## Finding a crystal with a given ionisation energy among films that contain nitrogen

The task is to find, among 15 films that contain nitrogen, one with an ionisation energy of 5.15 eV, within 0.10 eV. Candidates are calculated one after another with PBE in GPAW. The table below gives the mean nearest-neighbour distance for each candidate, taken from earlier calculations.

```
candidate         crystal structure                     film  mean nearest-neighbour distance (Å)
LaYSc2In2N6(110)                  –  10 Å, La at the surface                               2.2359
Ge2SiN4(010)                 P2_1/m                    7.6 Å                               1.7610
Ge2N2O(110)                       –    9 Å, N at the surface                               1.7968
InN(110)                zinc blende                    5.4 Å                               2.1067
BeSiN2(110)                   I-42d                    8.6 Å                               1.7111
NaGeN(11-20)                 P6_3mc                    6.2 Å                               2.0380
YN(001)                   rock salt                    9.8 Å                               2.3459
YAlN2(11-20)                    R3m                    3.4 Å                               1.8999
YAl3N4(010)                      Cm                    8.2 Å                               1.9033
GeSnN2(010)                    Ima2                    3.9 Å                               1.8926
AlIn5N6(10-10)                 P31m                   15.8 Å                               2.0484
Si2N2O(010)                  Cmc2_1                    8.3 Å                               1.6626
ZnGeN2(11-20)                  P3m1                    9.6 Å                               1.8769
YScInN3(110)                   I4mm                    4.7 Å                               2.2235
TaNO(001)                    P2_1/c                   10.3 Å                               1.9792
```

For films that contain nitrogen, earlier results suggest that the ionisation energy is mostly lower where the mean nearest-neighbour distance is larger. We use this as a guide.

First, AlIn5N6(10-10) is calculated, with a result of 5.32 eV.

The result is too high. Going to a larger mean nearest-neighbour distance leads us to InN(110) (mean nearest-neighbour distance 2.1067 Å), with a result of 5.15 eV.

This matches the target of 5.15 eV within the tolerance, so this crystal is the one we were looking for, found after two runs.